Effect of biaxial strain in the (111) plane on the band gap of Ba2ZrPbO6 (Fm-3m)

Target: a band gap of 2.37 eV for Ba2ZrPbO6 (Fm-3m), within 0.02 eV. Setting varied: biaxial strain in the (111) plane. Method: PBE in CP2K. Keep in mind that the geometries come from an earlier relaxation with r2SCAN. For this question, the choice is limited to -1.5, -0.75, 0, +0.75 and +1.5 %, since those are the only settings at which runs are possible.

Starting at 0 %, we obtain 2.28 eV. Since the value is too low and one run says nothing about direction, we add a run at -1.5 %, which yields 2.44 eV. A straight line through the last two runs reaches the target at about -0.84 %. The nearest available setting is -0.75 %, which gives 2.37 eV. That meets the target within the tolerance, which ends the search after three runs.